We look for the pressure that brings the mean nearest-neighbour distance of AlAs (zinc blende) to 2.4500 Å, with a tolerance of 0.0020 Å. The calculations use r2SCAN as implemented in GPAW. Runs can be carried out at 0, 1, 2 and 4 GPa but not in between or beyond these settings.

Our first run is at 0 GPa and gives 2.4610 Å. It is well established that pressure usually brings the atoms closer together. With the current value too high, the sensible next choice is 1 GPa, and it yields 2.4505 Å. With the result inside the tolerance around the target of 2.4500 Å, the search is complete.